For HfB2 (P6/mmm), the share of Hf replaced by Nb that brings the lattice parameter a to 3.108 Å within 0.002 Å was sought through calculations with PBE in ABINIT 10.8.3. No settings other than 0, 25, 50, 75 and 100 % can be used in the calculations.

Initially, a value of 3.124 Å was obtained at 50 %. As the value was too high and the direction of change was not yet known, a second run was made at 25 %. It gave 3.131 Å. Since the last step led away from the target, the setting was changed to 75 %, on the other side, yielding 3.118 Å. The change was in the correct direction but insufficient. A run at 100 %, further along, gave 3.107 Å. This meets the target of 3.108 Å: at 100 %, 3.107 Å is obtained. The search required four runs. Between the runs, exactly 3.108 Å is reached by interpolation at about 97.7 %.